**Screening the effective hole mass of crystals that contain nitrogen**

The search covers 14 crystals that contain nitrogen, looking for an effective hole mass of 0.92 mₑ with a tolerance of 0.06 mₑ. Each candidate is calculated separately with r2SCAN in VASP. Earlier calculations give the band gap of each candidate, listed in the table below.

```
candidate             band gap (eV)
Y3Sc4N7 (Cm)                    0.5
Hf2GeN4 (Imma)                  1.4
Li6NCl3 (P-3m1)                 2.6
La2Sc8AlInN12 (C2/m)            1.0
Hf3Si3N8 (R3)                   3.2
Sc3Ga3In2N8 (Pm)                1.7
B2PN (Pmn2_1)                   0.6
Mg2PN3 (Cmc2_1)                 4.4
Si3Ge3N8 (R-3m)                 3.1
YSc4AlN6 (C2/m)                 0.6
ScN (P6_3/mmc)                  0.8
Ga3In2N5 (R3m)                  0.5
ZrHfN2O (Cm)                    2.2
Hf3Si6Ge3N16 (P1)               3.4
```

Earlier results show a trend among crystals that contain nitrogen: the band gap and the effective hole mass mostly rise together, so a larger band gap points to a larger effective hole mass. The candidates are chosen accordingly.

Calculation starts with B2PN, whose effective hole mass comes out at 0.35 mₑ.

With the result below the target, the search moves to a larger band gap and takes Sc3Ga3In2N8 (1.7 eV), which gives 0.83 mₑ.

A straight line through the last two results puts the target at a band gap of about 1.9 eV. Of the remaining candidates, ZrHfN2O comes nearest with 2.2 eV and gives 0.91 mₑ.

The search therefore ends here, with this crystal as the one sought.